Here we search for the pressure that gives Zr3Nb2C5 (I4/mmm) a volume per atom of 11.541 Å³, within 0.080 Å³. Each run is a calculation with PET-MAD-S 1.6 in UPET. For this question, the runs are limited to 0, 5, 10 and 20 GPa. Other settings cannot be computed here.

At 0 GPa, the first calculation gives 12.259 Å³.

Our result is too high, so we need to move the setting. We know that pressure lowers the volume per atom. That points us to 10 GPa, which gives 11.784 Å³.

Good direction, but not enough. We try 20 GPa, further on, which gives 11.387 Å³.

Between 10 GPa and 20 GPa there are no other settings to try, and the target of 11.541 Å³ falls between their results. Neither result is within the tolerance, though. The best we have is 20 GPa, at 11.387 Å³. A straight-line estimate puts the target at about 16.1 GPa.